Screening crystals of two elements for a given maximum zone-centre phonon frequency without LO shift

Which of the 14 crystals of two elements has a maximum zone-centre phonon frequency without LO shift of 415 cm⁻¹, to within 20 cm⁻¹? Calculations with PBE in Quantum ESPRESSO answer this, taking one candidate at a time.

Earlier calculations give the following values of volume per atom for the candidates.

| candidate | volume per atom (Å³) |
|---|---|
| SnAs (rock salt) | 24.41 |
| InPt3 (Cu3Au type) | 16.59 |
| AgPb (CsCl type) | 24.55 |
| NiS (NiAs type) | 13.38 |
| GeS2 (I-42d) | 25.44 |
| Li3P (P6/mmm) | 19.71 |
| MgNi (CsCl type) | 14.14 |
| NiB (CsCl type) | 7.97 |
| Rh2S3 (R-3c) | 16.55 |
| TlBr (zinc blende) | 52.35 |
| ScF3 (Fm-3m) | 9.56 |
| BeS (zinc blende) | 14.49 |
| CdS (zinc blende) | 26.14 |
| MgO (P6_3/mmc) | 11.39 |

The choice is guided by earlier results for crystals of two elements, in which a larger volume per atom was mostly accompanied by a lower maximum zone-centre phonon frequency without LO shift. Calculation begins with TlBr, which gives 71 cm⁻¹. Too low. Next: CdS, with a smaller volume per atom (26.14 Å³). Result: 217 cm⁻¹. The result falls short of the target. The next candidate has a smaller volume per atom: NiS (13.38 Å³), giving 274 cm⁻¹. The value is below the target, which calls for a smaller volume per atom. ScF3, at 9.56 Å³, gives 426 cm⁻¹. With this result the crystal matches the target of 415 cm⁻¹ within the tolerance, and the search stops.